# Picking a crystal by its band gap from crystals that contain sodium

The question is which of 11 crystals that contain sodium has a band gap of 3.85 eV, to within 0.10 eV. To answer it, we calculate the band gap candidate by candidate, using PBEsol in GPAW 26.7.0.

Here is the mean nearest-neighbour distance for each candidate, as found in earlier calculations:

| candidate | structure | mean nearest-neighbour distance (Å) |
|---|---|---|
| NaS | CsCl type | 2.8971 |
| Cs2NaScI6 | Fm-3m | 3.1417 |
| NaAl2AgTe4 | I-4 | 2.6863 |
| NaLi7Se4 | P-43m | 2.6094 |
| Na3YBr6 | Fm-3m | 2.9742 |
| Na3ClO | Pm-3m | 2.4287 |
| Na4H3F | P4/mmm | 2.3486 |
| KNa5Sb2 | P3m1 | 3.1546 |
| KNa4AgSb2 | R-3m | 3.0255 |
| Na2ZnBr4 | Pnma | 2.5519 |
| Na3LiZn2S4 | Imm2 | 2.4664 |

Here is a helpful pattern from earlier results: among crystals that contain sodium, the band gap mostly falls as the mean nearest-neighbour distance rises. So we let the mean nearest-neighbour distance guide our choice.

For NaLi7Se4, the first one we try, the band gap is 2.92 eV. That is too low, so next we try a crystal with a smaller mean nearest-neighbour distance: Na3ClO, whose mean nearest-neighbour distance is 2.4287 Å. It gives 2.08 eV. Here the rule of thumb fails, since Na3ClO gives a value further from the target. The mean nearest-neighbour distance is not all that matters, so we keep searching. To bring the value up, we go to a crystal with a smaller mean nearest-neighbour distance: Na4H3F, at 2.3486 Å. This gives 3.80 eV. This is the one we were after, with the target of 3.85 eV met, and the search ends after three runs.